### Pressure and the minimum direct gap of SrTi2PbO6 (P4mm)

Calculations with r2SCAN in VASP show at which pressure the minimum direct gap of SrTi2PbO6 (P4mm) comes to 2.25 eV, within 0.01 eV. The geometries come from an earlier relaxation with PBE. The calculations can be done at 0, 2.5, 5 and 7.5 GPa only.

The search begins at 5 GPa, with a result of 2.40 eV. The result exceeds the target. We need a second point to find the direction. At 7.5 GPa we get 2.24 eV. This is close enough to the target of 2.25 eV. The search stops here.